### Finding a wanted volume per atom among crystals of space group R3m

The search covers 9 crystals of space group R3m. The goal is a volume per atom of 12.7 Å³ within 0.6 Å³, calculated for each candidate in turn with MACE-MPA-0 in MACE. The table gives the mean atomic mass, already known, for every candidate.

```
candidate    mean atomic mass (u)
Y2Sc2InN5                   45.26
TaWSiC                     101.22
Ni3Sn2IN                    79.20
HfNbAl4C5                   39.94
Al4Sb3As3P4                 58.70
Tl3SbS3                    118.73
VCoNiSi3                    42.14
TaSi7C8                     29.60
Sc4Al3N7                    25.63
```

Earlier results for crystals of space group R3m show that a higher mean atomic mass mostly goes with a larger volume per atom. We use this to choose the next candidate.

You start with HfNbAl4C5, which gives 11.7 Å³.

That is too low, so the next candidate has a higher mean atomic mass: Y2Sc2InN5, with 45.26 u. It gives 13.1 Å³.

That matches the target of 12.7 Å³, and the search ends after two runs.